This search covers 11 crystals that contain indium. The aim is an effective electron mass of 0.389 mₑ, with a tolerance of 0.010 mₑ, and the effective electron mass is computed with WC in GPAW for one candidate at a time. The crystal structures were relaxed beforehand with PBEsol, a different method from the one used for these values.

Below are the values of band gap for all candidates, as obtained in earlier calculations.

```
candidate    structure  band gap (eV)
ScInO3             R3c          2.827
Ga2InAs2P        I-4m2          0.355
GaInO3            C2/m          1.383
Al2InSb2As          Cm          0.529
AlGa2InO6           R3          2.616
ScInO3            C2/m          2.881
AlIn2As2P         P3m1          0.441
Ba2InSbTe5      Cmc2_1          0.542
ScAlGaIn3N6         Cm          0.928
ScInCu2O4         C2/m          1.153
ScInN2           P-3m1          0.652
```

Within crystals that contain indium, earlier results link a larger band gap to a larger effective electron mass in most cases. This relation shapes the choice of candidates. For the first candidate, ScInO3 (C2/m), the result is 0.412 mₑ. The result is above the target, which points to a crystal with a smaller band gap. Next is ScInO3 (R3c) (2.827 eV), giving 0.393 mₑ. This crystal meets the target within the tolerance, so no further candidates were needed after two runs.